At what biaxial strain in the (001) plane does SrTiO3 (cubic perovskite) reach an in-plane stress of 3.6 GPa, to within 0.4 GPa? Calculations with rigid-ion Morse in LAMMPS 22 Jul 2025 answer this. We can run calculations at -1.6, -0.8, +0.8 and +1.6 % and at no other settings.

At +0.8 %, the first value obtained is 2.0 GPa. So far the result is too low, and we know that more stretching needs more tensile stress. That points to +1.6 % as the next setting. It gives 3.8 GPa. This meets the target of 3.6 GPa within the tolerance, so no further runs are needed.